Among 14 crystals that contain oxygen, we look for one whose minimum direct gap equals 3.575 eV within 0.200 eV. The unnamed code calculates the minimum direct gap at the r2SCAN+rVV10 level for one candidate at a time.

Earlier calculations supply the formation energy for every candidate. The table collects these values.

| candidate | structure | formation energy (eV/atom) |
|---|---|---|
| MgGe2SnO5 | P3m1 | -1.48 |
| CuCNO | Cm | -0.30 |
| LaLuGa2O6 | I-42m | -2.96 |
| SiO2 | P6_222 | -3.04 |
| ZnCdO2 | P-4m2 | -1.40 |
| HfGeO4 | I4_1/a | -2.90 |
| BaNb6O16 | Amm2 | -3.00 |
| CaZr2PbO6 | Cmmm | -3.15 |
| Lu2Sn2O7 | Fd-3m | -2.87 |
| LaZnPO | P4/nmm | -2.11 |
| MgZrGe2O5 | P3m1 | -2.06 |
| SiSnPb2O8 | Cmm2 | -1.64 |
| ThHfSi2O8 | I-4m2 | -3.52 |
| BaTa2Al2Pb3O12 | I4mm | -2.70 |

For crystals that contain oxygen, earlier results link a higher formation energy to a smaller minimum direct gap in most cases, and the search follows this trend. The search begins with LaLuGa2O6. Its minimum direct gap comes out at 4.323 eV. That is too high, so the next candidate has a higher formation energy: BaTa2Al2Pb3O12, at -2.70 eV/atom. It gives 2.054 eV. From the last two results, a linear estimate gives a formation energy of about -2.87 eV/atom. The closest candidate left is Lu2Sn2O7 (-2.87 eV/atom), which gives 3.469 eV. This crystal satisfies the target of 3.575 eV within the tolerance, and the search closes after three runs.